The question addressed is which of 9 sheets that contain lead has an effective electron mass of 0.364 mₑ, within 0.010 mₑ. The effective electron mass is calculated one candidate at a time with optB88-vdW in CP2K 2026.2.

For each candidate, the band gap has been determined in earlier calculations. These values are collected in the table below.

```
candidate,form,band gap (eV)
PbCl2,single layer,3.10
PbS,single layer,1.81
PbBr2,single layer,2.98
Pb8SeS7,single layer,1.74
PbI2,single layer,2.64
Pb8Se5S3,single layer,1.51
Ge5Pb3Se5S3,single layer,0.96
Pb2SeS,single layer,1.55
PbBi2Te4,2 layers,0.66
```

Earlier results for sheets that contain lead show that those with a larger band gap mostly have a larger effective electron mass. This trend is used to guide the choice of candidates.

A first calculation was made for PbCl2, giving 0.447 mₑ.

Since the result was too high, PbI2 was chosen next for its smaller band gap of 2.64 eV. A value of 0.288 mₑ was obtained.

Drawing a straight line through the last two results gives a band gap of about 2.86 eV for the target. Among those left, PbBr2 (2.98 eV) is nearest, and it yielded 0.367 mₑ.

The result matches the target, 0.364 mₑ, and this crystal is accepted. The search is completed after three runs.